Which biaxial strain in the (0001) plane gives Na3Sb (P6_3/mmc) a volume per atom of 28.1 Å³, within 0.1 Å³? Runs with r2SCAN in GPAW are used to find it. Runs are available only at -2, -1, 0, +1 and +2 %.

The first run, at 0 %, gives 29.1 Å³. So far the result is too high. Because stretching a crystal usually gives it more volume, the search moved to -1 %. That run gave 28.6 Å³. The last two runs, joined by a straight line, point to about -2.0 %. The next run is at -2 %, the nearest setting. It gives 28.1 Å³. This is within the tolerance of the target, so the search stops.

Below is a table of all runs from this description, listed in order of execution.

| strain (%) | volume per atom (Å³) |
|---|---|
| 0 | 29.1 |
| -1 | 28.6 |
| -2 | 28.1 |